# How the biaxial strain in the (0001) plane controls the in-plane stress of W3MoSe8 (P-6m2)

Our question concerns W3MoSe8 (P-6m2): what biaxial strain in the (0001) plane brings its in-plane stress to 2.3 GPa, give or take 0.2 GPa? To find out, we run PBE+D3(BJ) calculations in VASP. The set of possible settings is fixed: runs can be made at -1, -0.5, +0.5 and +1 %, but not at any other value.

A first run at +0.5 % gives a value of 1.1 GPa.
Since the value is too low and more stretching needs more tensile stress, there is no need to test settings on the other side. The next run, at +1 %, produces 2.2 GPa.
The result is within the accepted tolerance, so we can stop.